From 8 crystals of space group P3m1, a crystal with a band gap of 3.23 eV, within 0.10 eV, is to be found. Candidates are calculated singly with HSE06 in VASP. Structures relaxed beforehand with PBE were used.

The candidates are listed with their known mean atomic mass.

\begin{tabular}{lr}
\hline
candidate & mean atomic mass (u) \\
\hline
ZnHg2Te2S & 126 \\
Mg2ZnCdO4 & 36 \\
Cd4TeSe3 & 102 \\
LaGdSeO2 & 81 \\
RuWN2 & 78 \\
LiCuCl2 & 35 \\
ZnHgSnTe3 & 128 \\
Al3SbP2 & 44 \\
\hline
\end{tabular}

Earlier results for crystals of space group P3m1 show that those with a higher mean atomic mass mostly have a smaller band gap. This is used to guide the choice of candidates. The first candidate is ZnHg2Te2S, with a band gap of 0.00 eV. Too low. A lower mean atomic mass is chosen next, that of LiCuCl2 (35 u), which yields 3.28 eV. This crystal is therefore the one that was sought, and the search ends.